**A crystal with the wanted ionisation energy among films with (11-20) faces**

Goal: find which of 11 films with (11-20) faces has an ionisation energy of 5.57 eV, within 0.06 eV. We calculate the ionisation energy one candidate at a time with LDA in CP2K 2026.2. The structures come from an earlier relaxation with r2SCAN, a different method from the one used here. The band gaps of the candidates come from earlier calculations and are listed below.

```
candidate	crystal structure	film	band gap (eV)
MgHgTe2(11-20)	R3m	4.6 Å	2.05
CdHClO(11-20)	P6_3mc	5.5 Å	2.73
MgZn2Te3(11-20)	P3m1	6.5 Å	1.81
Al3Ga2As5(11-20)	R3m	4.0 Å	1.80
Ga4CdAs4S(11-20)	R3m	6.0 Å	0.57
LaSeF(11-20)	P6_3/mmc	6.3 Å	1.82
Si4C(11-20)	R3m	3.5 Å	0.68
MgZn2Se3(11-20)	P3m1	8.1 Å	2.01
ScTlS2(11-20)	P6_3/mmc	5.6 Å	1.23
Cd2SeS(11-20)	P3m1	8.4 Å	1.60
ScGa3C3(11-20)	P-6m2	6.9 Å	0.30
```

For films with (11-20) faces, earlier results link a larger band gap to a higher ionisation energy in most cases. That guides which candidate comes next.

First candidate: MgHgTe2(11-20). Its ionisation energy comes out at 5.70 eV. Too high. We pick MgZn2Se3(11-20) with a smaller band gap of 2.01 eV and obtain 5.91 eV. Against expectation, MgZn2Se3(11-20) takes us further from the target. Clearly the band gap is not the only factor. We carry on. Since the value is too high, we try Al3Ga2As5(11-20), which has a smaller band gap (1.80 eV). Result: 5.56 eV. That matches 5.57 eV, and the search ends with this crystal after three runs.